**Tuning the mean nearest-neighbour distance of TiO2 (P4_2/mnm) by share of Ti replaced by Si**

We search for the share of Ti replaced by Si that brings the mean nearest-neighbour distance of TiO2 (P4_2/mnm) to 1.8344 Å within 0.0020 Å, using rigid-ion Morse in LAMMPS. Runs are available at 0, 25, 50 and 75 % and at no other setting.

A first calculation at 50 % gives 1.8386 Å.

The result is too high. One point does not fix the direction, so we test 0 %, which yields 1.9561 Å.

The wrong direction, then. A run on the other side, at 75 %, returns 1.8330 Å.

This is within the tolerance, so the search ends.

The table that follows summarizes the runs above, ordered as we make them.

```
share replaced (%),mean nearest-neighbour distance (Å)
50,1.8386
0,1.9561
75,1.8330
```